Among 12 crystals of space group P-62m, a crystal with a formation energy of −0.71 eV/atom, within 0.04 eV/atom, is sought. The candidates are calculated individually with PBEsol in ABINIT.

For each candidate, the mean nearest-neighbour distance has already been calculated. These values are as follows.

<table>
<tr><th>candidate</th><th>mean nearest-neighbour distance (Å)</th></tr>
<tr><td>ScRuGe</td><td>2.58</td></tr>
<tr><td>HfMoSi</td><td>2.61</td></tr>
<tr><td>TaN</td><td>2.07</td></tr>
<tr><td>ScRhGe</td><td>2.59</td></tr>
<tr><td>ScTi5</td><td>2.86</td></tr>
<tr><td>Na5Mg</td><td>3.52</td></tr>
<tr><td>NaMg5</td><td>3.20</td></tr>
<tr><td>ScHf5</td><td>3.09</td></tr>
<tr><td>NbMoSi</td><td>2.55</td></tr>
<tr><td>ScCuGe</td><td>2.58</td></tr>
<tr><td>ScNiGe</td><td>2.54</td></tr>
<tr><td>TaMoSi</td><td>2.55</td></tr>
</table>

Earlier results for crystals of space group P-62m show that those with a larger mean nearest-neighbour distance mostly also have a higher formation energy. This relation guides the choice of the next candidate. For the first candidate, TaN, the formation energy comes out as −1.39 eV/atom. The value lies below the target. Moving to a larger mean nearest-neighbour distance, the next choice is HfMoSi (mean nearest-neighbour distance: 2.61 Å), with the result −0.68 eV/atom. With this result inside the tolerance, the crystal is identified and the search stops.